## Matching a wanted effective hole mass among crystals that contain caesium

Among 11 crystals that contain caesium, I looked for an effective hole mass of 0.51 mₑ to within 0.06 mₑ, calculating one candidate at a time with PBE in VASP 6.6.1. Before choosing, it helps to look at the minimum direct gap of the candidates, which earlier calculations have already supplied. The table below gathers them.

| candidate | structure | minimum direct gap (eV) |
|---|---|---|
| CsMgCl3 | P6_3/mmc | 5.1 |
| CsGaTeSe | Fmmm | 1.7 |
| Cs4I3Br | Im-3m | 3.7 |
| Cs2InBiBrCl5 | I4mm | 1.4 |
| Cs2CdFeGe6N6 | Fm-3m | 1.6 |
| CsTlPb2F6 | R3 | 4.0 |
| CsLiTa2O6 | Amm2 | 3.2 |
| Cs2TlBiBr6 | Fm-3m | 1.8 |
| CsAgCl2 | Cmcm | 2.6 |
| Cs2Zn3TeN2 | P6/mmm | 0.4 |
| CsAg3O2 | P-3m1 | 1.5 |

In earlier results for crystals that contain caesium, a larger minimum direct gap is mostly paired with a larger effective hole mass. I used that pattern to decide which candidate to try.

First up is Cs4I3Br, with an effective hole mass of 1.00 mₑ. Since the value is too high, I chose CsAgCl2, with a minimum direct gap of 2.6 eV, which is smaller. The result is 1.50 mₑ. The result for CsAgCl2 moved away from the target, against the rule of thumb, so the minimum direct gap is not all that counts. I carried on with the search. Since the value is too high, I chose Cs2Zn3TeN2, with a minimum direct gap of 0.4 eV, which is smaller. The result is 0.51 mₑ. This is the crystal I was looking for, and the search ends after three runs.